For BaZrAl2O6 (R32), at which pressure does the lattice parameter a come to 5.352 Å within 0.002 Å? This is settled by rigid-ion Morse calculations in LAMMPS. Runs can only be done at 0, 2, 4 and 6 GPa. Nothing in between is available.

We begin at 6 GPa, which gives 5.305 Å. Because pressure usually shortens the lattice parameters, and the current value is too low, 2 GPa is the setting to try next. It gives 5.335 Å. On a straight line through the last two results, the target would lie at about -0.3 GPa. The nearest setting to hand is 0 GPa. It gives 5.352 Å. This meets the target of 5.352 Å to within the tolerance, and the search ends.

The runs above are tabulated here in the sequence they were done.

| pressure (GPa) | a (Å) |
|---|---|
| 6 | 5.305 |
| 2 | 5.335 |
| 0 | 5.352 |